Goal: a formation energy of −1.603 eV/atom, with a tolerance of 0.060 eV/atom. Candidates: 13 crystals that contain tantalum. Method: PBEsol in SIESTA, one crystal per run.

Candidates and their volume per atom, from earlier calculations:

```
candidate	structure	volume per atom (Å³)
ZrTa7Si8	Pmmm	15.68
TaN	P-62m	11.26
TiTaW2Si4	Pmm2	14.87
LaLuTaNbO8	P2	12.66
ZrTaSiC	R3m	14.73
TaPbS2	P6_3/mmc	21.35
LaTaCoAu	Amm2	20.02
TaNbN2	C2	10.67
Ta2Ni	I4/mcm	15.20
TaVS5	P2/m	19.74
TaNb3Sb4	Pmm2	21.01
Ti3TaSi2Ge2	Pmmm	15.29
TaMo2	I4/mmm	16.08
```

In earlier results on crystals that contain tantalum, volumes per atom and formation energies mostly rise together: a larger volume per atom, a higher formation energy. That guides the choice.

First up: TiTaW2Si4. Result: −0.295 eV/atom. To bring the value down, the next candidate has a smaller volume per atom: TaN (11.26 Å³). It returns −1.582 eV/atom. The search ends here, after two runs. This crystal is the one sought.